Runs in ABINIT with PBE are used to find the strain along [001] under uniaxial stress at which the mean nearest-neighbour distance of CaSe (rock salt) comes to 2.9722 Å, to within 0.0005 Å. Runs are possible only at 0, +0.75, +1.5 and +2.25 %.

A first run is made at 0 %. It gives 2.9793 Å.

The first run used the setting at one end of the range, and its value was too high. Only settings on one side remain, so +0.75 % is next. It gives 2.9758 Å.

Drawing a straight line through the last two results puts the target near +1.52 %. At +1.5 %, the nearest available, the value is 2.9724 Å.

That is within the tolerance, so the search ends here.